The task is to find a crystal with a density of 4.74 g/cm³, within 0.10 g/cm³. There are 10 crystals that contain iron to choose from. We calculate them one by one with MACE-MPA-0 in MACE 0.3.16.

The mean atomic mass is already known for every candidate. The table lists it.

| candidate | structure | mean atomic mass (u) |
|---|---|---|
| Fe3Bi3S8 | R-3m | 75.1 |
| FeSe | NiAs type | 67.4 |
| Zn2Fe6SeC | P4/mmm | 55.7 |
| FeAg3 | Fm-3m | 94.9 |
| Fe6Co5Ni | Pmmm | 57.4 |
| FeCu | I4_1/amd | 59.7 |
| ScFeBC | P4mm | 30.9 |
| GaInFe2O6 | P-3m1 | 39.2 |
| FeNi2Rh | F-43m | 69.0 |
| Fe2CoNi | P2/m | 57.3 |

Among crystals that contain iron, a higher mean atomic mass mostly goes with a higher density. Earlier results show this. It guides our choice. Our first choice is Fe2CoNi. The calculated density is 8.31 g/cm³. Too high. We need a lower mean atomic mass, so we take ScFeBC (30.9 u). It gives 4.75 g/cm³. So this is the crystal we were looking for.